Tuning the change in volume per atom of Ta2ZnO6 (C2/m) by adjusting the pressure

The target is a change in volume per atom of -4.681 % for Ta2ZnO6 (C2/m), to within 0.500 %. Runs with CHGNet 0.3.0+D3(BJ) in the chgnet package at different values of the pressure are used to locate it. We were able to run the calculations at 5, 10, 15 and 20 GPa, and at no other settings.

A first calculation at 15 GPa gives a value of -11.687 %. Because the value lies below the target and the direction is not yet known, we add a run at 5 GPa. It yields -4.365 %. The search is therefore complete after two runs.